Goal: which of 11 crystals that contain aluminium has a shear modulus of 167 GPa, within 4 GPa? Shear modulus calculated one candidate at a time, with PW91 in GPAW.

Known from earlier runs: the formation energy of each candidate. See the table.

| candidate | structure | formation energy (eV/atom) |
|---|---|---|
| LuAl3 | Cu3Au type | -0.42 |
| ScAl3 | Cu3Au type | -0.47 |
| AlSb | wurtzite | -0.21 |
| LiAl3 | Cu3Au type | -0.12 |
| AlGaSbP | Pmm2 | -0.30 |
| AlAs | zinc blende | -0.53 |
| ScAlN2 | P4/mmm | -1.43 |
| Al3Rh | Cu3Au type | -0.48 |
| YAlN2 | P4/mmm | -1.06 |
| AlSb | zinc blende | -0.22 |
| GaAl3As4 | P-43m | -0.48 |

We pick using a trend seen before in crystals that contain aluminium. Those with a higher formation energy mostly have a lower shear modulus. The trend is not assumed beyond crystals that contain aluminium.

AlSb (zinc blende) first. Result: 29 GPa. Too low a result points to a lower formation energy, and ScAlN2, at -1.43 eV/atom, is calculated next, yielding 169 GPa. This crystal is the one we wanted. Search done after two runs.